Using PBEsol in VASP 6.6.1, the density of Ru3Mo (Imm2) is calculated at several values of the strain along [001] under uniaxial stress until it comes to 11.98 g/cm³, within 0.01 g/cm³. Only the following settings can be run: -0.75, 0, +0.75 and +1.5 %.

The first run, at 0 %, gives 12.02 g/cm³.

So far the result is too high. From physics we know that stretching a crystal usually lowers its density. Following that, the next run is at +1.5 %, which gives 11.93 g/cm³.

The linear estimate from the last two runs is about +0.67 %. The nearest setting that can be used is +0.75 %. It gives 11.98 g/cm³.

Since this lies within the tolerance, the setting is accepted and the search ends.

The following table sets out each of these runs in the order in which it was made.

| strain (%) | density (g/cm³) |
|---|---|
| 0 | 12.02 |
| 1.5 | 11.93 |
| 0.75 | 11.98 |